To find which of 15 crystals that contain hafnium has a formation energy of −0.81 eV/atom within 0.10 eV/atom, candidates are calculated singly with PBE in CP2K.

The mean atomic mass is already known for each candidate:

| candidate | structure | mean atomic mass (u) |
|---|---|---|
| Hf5Ta | P-62m | 179 |
| Hf3W3CN5 | P3m1 | 97 |
| HfGe2Sn | R3m | 111 |
| Hf4CdPt | C2/m | 170 |
| Zr2HfGeO8 | P-4m2 | 47 |
| Zr2Hf3N5 | Immm | 79 |
| Hf4Ge3Sn | R3m | 131 |
| KLaHf2O6 | P4/mmm | 63 |
| HfNiGe | half-Heusler | 103 |
| ZrHfSi4 | P2/c | 64 |
| Hf2ZnHgO6 | R32 | 72 |
| Zr4Hf3Si | Pmm2 | 116 |
| ZrHfNO | R3m | 75 |
| HfTiSi3Ge | C2 | 64 |
| HfPd2PtGe2 | P2/m | 122 |

Earlier results for crystals that contain hafnium show that those with a higher mean atomic mass mostly have a higher formation energy. This trend guided the choice of candidates.

1. The first candidate is Hf5Ta, with a formation energy of 0.09 eV/atom.
2. This is too high, so a crystal with a lower mean atomic mass is next: Hf4Ge3Sn, at 131 u. It gives −0.45 eV/atom.
3. A linear estimate from the last two results gives a mean atomic mass of about 99 u. Of the remaining candidates, Hf3W3CN5 (97 u) is closest. It yields −0.84 eV/atom.

The search ends with this crystal, which meets the target of −0.81 eV/atom after three runs.